## Locating a target density among crystals of space group P4/mmm

One at a time, candidates from 13 crystals of space group P4/mmm are calculated with r2SCAN in VASP 6.6.1 until one shows a density of 2.7 g/cm³, within 0.3 g/cm³. The following table gives the known mean atomic mass of every candidate.

| candidate | mean atomic mass (u) |
|---|---|
| SrHf2SnO6 | 65.9 |
| Ba2LaVCu2O8 | 51.4 |
| CaMg2PN | 26.7 |
| Fe6NiPt | 73.6 |
| BaZr2PbO6 | 62.3 |
| FeNiSi4 | 37.8 |
| CaF2 | 26.0 |
| LaSc2BiO6 | 53.4 |
| SrZr2SnO6 | 48.5 |
| Ta2Nb2CN3 | 75.2 |
| BaCaZr2O6 | 45.6 |
| BaSrTa2O6 | 68.3 |
| Al4CoPtRu2 | 70.5 |

Since earlier results for crystals of space group P4/mmm mostly pair a higher mean atomic mass with a higher density, the candidates are chosen accordingly.

First, SrZr2SnO6 is calculated. Its density comes out as 5.6 g/cm³. The value exceeds the target, so the search moves to a lower mean atomic mass, taking CaMg2PN (26.7 u). Its result is 2.7 g/cm³. It is thus the crystal that was looked for.